Which of 15 crystals that contain gallium has an effective hole mass of 0.25 mₑ, within 0.04 mₑ? The effective hole mass is calculated for one candidate at a time with TPSS in VASP. Structural relaxation was done beforehand with PBEsol, a different method from that of the calculations themselves. Earlier calculations give the minimum direct gap of each candidate, as listed below.

```
candidate	structure	minimum direct gap (eV)
Ga5SbAs2P2	I-4m2	0.66
YAl2GaN4	P-42m	2.55
Sr2VGaO6	Fm-3m	1.62
GaB3P2N2	P3m1	0.60
GaAlP2	P3m1	1.80
Sc2GaN3	I4/mmm	0.51
AlGaSbP	Pmm2	0.48
AlGa2In2P5	Imm2	1.43
GaB2Sb2As	Imm2	1.15
Ga4As3P	Pmm2	0.95
Y2ScGaN4	R-3m	1.42
GaB3P4	P-43m	0.39
GaAlAs2	Cm	1.34
AlGaB2N4	Cm	3.94
AlGa3In2N6	P31m	1.22
```

For crystals that contain gallium, earlier results suggest that the effective hole mass is mostly larger where the minimum direct gap is larger. The choice of candidates follows this trend.

The first candidate is GaB3P2N2, with an effective hole mass of 0.39 mₑ. To bring the value down, a crystal with a smaller minimum direct gap is chosen: GaB3P4, at 0.39 eV. It gives 0.25 mₑ. This crystal is the one that was looked for, so the search ends after two runs.